## Search of crystals that contain gallium for a crystal of given maximum instantaneous d-shell moment

Which of 9 crystals that contain gallium has a maximum instantaneous d-shell moment of 1.71 μB, within 0.07 μB? I calculate the maximum instantaneous d-shell moment one candidate at a time with PBEsol+DMFT in w2dynamics. All calculations start from structures relaxed with PBEsol. The DMFT results are for the paramagnetic state at 600 K.

Earlier calculations give the maximum lasting d-shell moment of each candidate:

| candidate | structure | max. lasting moment of a d shell (μB) |
|---|---|---|
| Mn6AlGa | P4/mmm | 1.579 |
| Mn2GaCo | F-43m | 2.586 |
| Ga2Fe4Co | R-3m | 1.912 |
| GaFe2AgTe4 | P1 | 2.737 |
| MnGaNi2 | I4/mmm | 3.345 |
| MnGaNi | P6_3/mmc | 3.161 |
| AlGaFe3 | R-3m | 1.213 |
| Mn12AlGa3 | Im-3m | 1.864 |
| GaCo4Ru3 | P4/mmm | 0.363 |

I rely on a trend from earlier results for crystals that contain gallium: those whose maximum lasting d-shell moment is larger mostly have a maximum instantaneous d-shell moment that is larger.

First, Mn12AlGa3: 2.61 μB. The result is above the target. Next is GaCo4Ru3, whose maximum lasting d-shell moment is smaller at 0.363 μB. It gives 1.56 μB. Too low. I pick AlGaFe3, with a larger maximum lasting d-shell moment of 1.213 μB, and get 2.06 μB. After three runs, I find no untried candidate with a maximum lasting d-shell moment between 0.363 μB and 1.213 μB, which is the range where the results so far and the search rule place the wanted crystal. The closest result was that of GaCo4Ru3, at 1.56 μB.